## Tuning the band gap of LiZnAs (half-Heusler) by pressure

For LiZnAs (half-Heusler), we seek the pressure at which the band gap equals 0.75 eV within 0.01 eV, using PBEsol+U calculations in VASP 6.6.1. For reference, the available settings are 0, 4, 8, 12 and 16 GPa, and no others.

The first run, at 0 GPa, gives 0.94 eV. A value above the target at the outermost setting leaves settings on one side only. The next, 4 GPa, yields 0.92 eV. The target is still ahead in the same direction. A run at 8 GPa gives 0.83 eV. A straight line through the last two runs reaches the target at about 11.6 GPa. The nearest available setting is 12 GPa, which gives 0.75 eV. With this, the target of 0.75 eV is reached within the tolerance, and no further runs are needed.

Each run mentioned above is listed here, from first to last.

| pressure (GPa) | band gap (eV) |
|---|---|
| 0 | 0.94 |
| 4 | 0.92 |
| 8 | 0.83 |
| 12 | 0.75 |